The question taken up next concerns KZnAs (P6_3/mmc): which strain along [0001] under uniaxial stress gives it a volume per atom of 25.69 Å³, to within 0.02 Å³? It is settled by calculations with PBEsol in GPAW. Calculations are available at 0, +0.5, +1 and +1.5 % and at no other settings.

The first run, at +1.5 %, gives 26.02 Å³. With the current result too high, the next step follows from the fact that stretching a crystal usually gives it more volume. That step is +0.5 %, and its value is 25.79 Å³. Fitting a straight line to the last two runs gives an estimate of about +0.07 % for the target. With 0 % as the nearest available setting, the result is 25.68 Å³. The target of 25.69 Å³ is thereby met within the tolerance, after three runs in all.